Finding the pressure at which Ba2ZrTiO6 (P4/mmm) reaches a given lattice parameter c

We want to find the pressure that brings the lattice parameter c of Ba2ZrTiO6 (P4/mmm) to 8.063 Å, with a tolerance of 0.004 Å, using PBEsol calculations in Quantum ESPRESSO. Runs are available only at 0, 1.5, 3, 4.5 and 6 GPa, and no intermediate settings may be used.

Starting at 0 GPa, we find 8.130 Å.

So far the value is too high. Since pressure usually shortens the lattice parameters, the next setting should lie on the side that corrects this, and we therefore try 1.5 GPa, which gives 8.106 Å.

From a linear estimate through the last two runs, the target should lie near 4.2 GPa. The closest setting on offer is 4.5 GPa, which gives 8.063 Å.

This falls within the tolerance, and with it the search ends after three runs in all.